Among films with (110) faces that contain palladium: a crystal with a target maximum atomic spin moment

The search is among 13 films with (110) faces that contain palladium. The target is a maximum atomic spin moment of 4.073 μB, within 0.100 μB. Calculations are made singly, with PBE in VASP. Values of density of states near the Fermi level from earlier calculations are available for all candidates. They are shown here.

| candidate | crystal structure | film | DOS within 0.2 eV of the Fermi level (states/eV per atom) |
|---|---|---|---|
| FeCo2Pd(110) | P4mm | 5.6 Å | 1.005 |
| MnCo2Pd(110) | P4mm | 3.9 Å | 1.169 |
| Ni5Pd2(110) | – | 9 Å, Pd at the surface | 1.630 |
| MnCoPd2(110) | Pmmm | 4.4 Å | 1.031 |
| Co2PdPt(110) | Pmmm | 8.7 Å | 1.281 |
| FePd3(110) | Pmmm | 6.7 Å | 1.008 |
| MnZnPd2(110) | Pmmm | 4.5 Å | 0.430 |
| MnAlNiPd(110) | P4mm | 6.3 Å | 0.472 |
| Fe2PdPt(110) | Pmmm | 6.6 Å | 0.883 |
| Co2Pd7(110) | – | 12 Å, Co at the surface | 1.595 |
| Ni2PdPt(110) | Pmmm | 4.3 Å | 1.804 |
| FePd(110) | P4/mmm | 11.5 Å | 0.890 |
| FeCoPd2(110) | Pmmm | 4.4 Å | 1.146 |

Earlier results are available for films with (110) faces that contain palladium. They show that those with a higher density of states near the Fermi level mostly have a smaller maximum atomic spin moment, and the candidates are chosen accordingly.

1. The search begins with Ni2PdPt(110). It gives 0.844 μB.
2. The result is too low. A lower density of states near the Fermi level is therefore sought. MnAlNiPd(110) is chosen (0.472 states/eV per atom), and it gives 3.923 μB.
3. This is too low. So a crystal with a lower density of states near the Fermi level is taken next: MnZnPd2(110), with 0.430 states/eV per atom. It gives 4.036 μB.

The crystal sought has therefore been found.